## Target elastic constant C44 in crystals that contain germanium

The search looks among 12 crystals that contain germanium for one with an elastic constant C44 of 10.0 GPa ± 2.0 GPa. Candidates are calculated one by one with PET-MAD-S 1.6 in UPET. Earlier calculations give the mean nearest-neighbour distance of each candidate, listed below.

\begin{tabular}{lr}
\hline
candidate & mean nearest-neighbour distance (Å) \\
\hline
Si3Ge (P-4m2) & 2.3702 \\
CsGeI2Cl (P4/mmm) & 3.0417 \\
InAu3Ge4 (P-3m1) & 2.6935 \\
CuGeAsTe (R3m) & 2.4516 \\
Ge4Sn (I-4m2) & 2.5309 \\
Pd6Si2Ge (P-6) & 2.4941 \\
SiGe4Pb3 (P-43m) & 2.5657 \\
Si7Ge (P-43m) & 2.3642 \\
ZnGeO3 (R-3) & 1.8951 \\
GeSn4C3 (P-43m) & 2.2792 \\
Ge5Sn4C (R3m) & 2.4317 \\
CaGe3Se2S2 (P4/mmm) & 2.8127 \\
\hline
\end{tabular}

Earlier results for crystals that contain germanium show that those with a larger mean nearest-neighbour distance mostly have a lower elastic constant C44. This guides the choice of candidates.

Candidate 1, Ge4Sn, yields 39.4 GPa. To bring the value down, CaGe3Se2S2 is chosen for its larger mean nearest-neighbour distance of 2.8127 Å. It yields 24.1 GPa. Too high. Next is CsGeI2Cl, whose mean nearest-neighbour distance is larger at 3.0417 Å. Result: 11.3 GPa. Result: CsGeI2Cl, with 11.3 GPa, meets the target of 10.0 GPa.